### Finding the isotropic strain that gives Si (diamond) a target width of the top valence band

We search for the isotropic strain that brings the width of the top valence band of Si (diamond) to 3.58 eV ± 0.02 eV. All runs use PBEsol in the unnamed code. Runs are possible only at -2.5, -2, -1, -0.5, 0, +0.5, +1.5, +2, +2.5 and +3 %.

We start at +0.5 %. The result is 3.83 eV.
The value is too high, and the direction is not yet known. A run at +2.5 % gives 3.59 eV.
This is within the tolerance, so the search ends.